Target lattice parameter a for In3Ni2 (P-3m1): search over the pressure

The lattice parameter a of In3Ni2 (P-3m1) is to be brought to 4.313 Å, within 0.005 Å, by choice of the pressure. Runs at several settings are calculated with PBEsol in GPAW 26.7.0. Runs may be carried out at 0, 3, 6 and 9 GPa, and at no other settings.

A first run at 0 GPa gives 4.349 Å. Because pressure usually shortens the lattice parameters, a value that is too high indicates on which side the next setting should lie. The setting 3 GPa was taken and yielded 4.311 Å. The target of 4.313 Å is reached within the tolerance. No further settings were tried.